### A target Fermi velocity among crystals that contain indium

The search asks which of 11 crystals that contain indium has a Fermi velocity of 9.66 ×10⁵ m/s, within 0.30 ×10⁵ m/s. The Fermi velocity is calculated with PBEsol in the unnamed code, one candidate at a time. For each candidate, the mean nearest-neighbour distance is already available from earlier calculations and is collected in the table that follows.

| candidate | mean nearest-neighbour distance (Å) |
|---|---|
| AlInBi2 (Amm2) | 3.03 |
| In2CoCu (Heusler) | 2.71 |
| InNi2Bi (P4mm) | 2.54 |
| InAuSn (half-Heusler) | 2.86 |
| InS (wurtzite) | 2.62 |
| InPt3 (Cu3Au type) | 2.82 |
| In2CoCu (P4/mmm) | 2.70 |
| InNi2Ag (Heusler) | 2.63 |
| InAgS2 (R-3m) | 2.66 |
| In2Cd (antifluorite) | 2.95 |
| InAgSe2 (R-3m) | 2.79 |

In earlier results for crystals that contain indium, a higher Fermi velocity mostly appears together with a larger mean nearest-neighbour distance, and the search used this relation to decide which candidates to calculate.

For InNi2Ag, the first crystal tried, the result is 5.40 ×10⁵ m/s.

The result is too low. A crystal with a larger mean nearest-neighbour distance is chosen next, namely InPt3, with 2.82 Å, and the calculation gives 3.90 ×10⁵ m/s.

With InPt3, the result moved the wrong way despite the rule of thumb, so other factors besides the mean nearest-neighbour distance play a part. The search is continued. Being below the target, this calls for a larger mean nearest-neighbour distance. The next candidate is therefore AlInBi2, whose mean nearest-neighbour distance of 3.03 Å leads to 9.65 ×10⁵ m/s.

That result matches the target of 9.66 ×10⁵ m/s, so this crystal is the one that was sought.